# Screening films that contain thallium for a given electron affinity

Among 14 films that contain thallium, I searched for one whose electron affinity equals 3.37 eV to within 0.07 eV, using PBE calculations in Quantum ESPRESSO, one candidate at a time. For reference, the candidates and their band gap, known from earlier calculations, are:

```
candidate       crystal structure                     film  band gap (eV)
TlCl(001)               rock salt                    6.5 Å           3.42
Tl3ICl2(11-20)              P-6m2                    6.9 Å           2.46
TlAgTe(010)                  Pnma                    4.9 Å           0.54
TlMo3Te3(0001)             P6_3/m                    9.2 Å           0.19
AlGaTlP3(010)                Imm2                    8.0 Å           1.13
V2Tl4O7(10-10)              P-3m1                   15.8 Å           2.72
ScTlS2(11-20)            P6_3/mmc                    3.8 Å           2.61
TlBr(001)               rock salt                   10.2 Å           2.61
TlI(110)                rock salt                    7.6 Å           1.86
CsTlI2(110)                     –  11 Å, Tl at the surface           2.77
VTlC2(11-20)                  R3m                    3.5 Å           0.26
TlBi(110)             zinc blende                    5.0 Å           0.38
TaTlS3(010)                  Pnma                    5.3 Å           1.33
GaTlTeSe(100)              P4/mbm                   12.7 Å           0.68
```

Among films that contain thallium, a larger band gap has mostly gone with a smaller electron affinity in earlier results, and I chose candidates accordingly.

1. The electron affinity of TlCl(001), the first candidate, is 2.22 eV.
2. Since the result falls short of the target, the next candidate has a smaller band gap. I took TlI(110) (1.86 eV) and obtained 3.34 eV.

This crystal is therefore the one I was looking for.